The search concerns 10 crystals of space group P6_3mc. The aim is to find one with a maximum zone-centre phonon frequency without LO shift of 475.6 cm⁻¹ ± 30.0 cm⁻¹, calculating the candidates one at a time with PET-MAD-S 1.6 in UPET. The table lists the bulk modulus of each candidate, taken from earlier calculations.

| candidate | bulk modulus (GPa) |
|---|---|
| ZnHgSe2 | 52 |
| ZnTlGe | 43 |
| TiSi2C3 | 190 |
| K6ZnTe4 | 16 |
| Ti2MoSiC2 | 187 |
| ScAuC | 107 |
| VSiC2 | 218 |
| CsSnAs | 23 |
| KSnBi | 20 |
| ScGaAu | 91 |

The choice is guided by earlier results for crystals of space group P6_3mc. In these, a higher bulk modulus mostly accompanies a higher maximum zone-centre phonon frequency without LO shift. The calculation for ZnTlGe, the first candidate, yields 224.8 cm⁻¹. This is too low, so a crystal with a higher bulk modulus is next: ScAuC, with 107 GPa. It gives 460.9 cm⁻¹. This crystal is the one sought, and the search ends.